Among 10 crystals of three elements, we are looking for one with an effective hole mass of 0.69 mₑ, within 0.02 mₑ. We compute the effective hole mass for one crystal after another, using PBE+D3(BJ) in GPAW 26.7.0. We start from what earlier calculations tell us about the minimum direct gap of each candidate:

```
candidate          minimum direct gap (eV)
Al3AsP2 (P3m1)                       2.420
BiSCl (Pnma)                         1.862
Ga8TeSe7 (P3m1)                      0.565
SrSnO2 (P4mm)                        1.234
Ga6Se5S (Cm)                         0.891
Zn2HgTe3 (P6_3mc)                    0.348
In8Se7S (P3m1)                       0.320
AlGaTe2 (P3m1)                       0.994
ScAgI4 (P2/m)                        0.826
WMoS4 (C2/m)                         1.542
```

To choose the next candidate, we lean on earlier results for crystals of three elements, which show that those with a larger minimum direct gap mostly have a larger effective hole mass. The first candidate is Ga8TeSe7, which gives 0.28 mₑ. As the result falls short of the target, BiSCl, with a larger minimum direct gap of 1.862 eV, is calculated next and gives 0.70 mₑ. This one works: BiSCl gives 0.70 mₑ. That makes two runs altogether.